# Strain along [0001] under uniaxial stress required for a target mean nearest-neighbour distance in Si2Ge3Sn (P3m1)

This section determines the strain along [0001] under uniaxial stress for which Si2Ge3Sn (P3m1) has a mean nearest-neighbour distance of 2.4509 Å, with a tolerance of 0.0010 Å. The calculations were done with SevenNet at the SevenNet-l3i5 level. Calculations are available only at the following settings: -2, -1, 0, +1 and +2 %.

A first calculation at +1 % yields 2.4728 Å.

The last value is too high. Because stretching a crystal usually moves its atoms apart, the search moves to -1 %. The result there is 2.4574 Å.

A linear estimate from the last two points puts the target near -1.8 %. The run at -2 %, the closest available setting, gives 2.4505 Å.

This meets the target of 2.4509 Å within the tolerance, and the search stops here.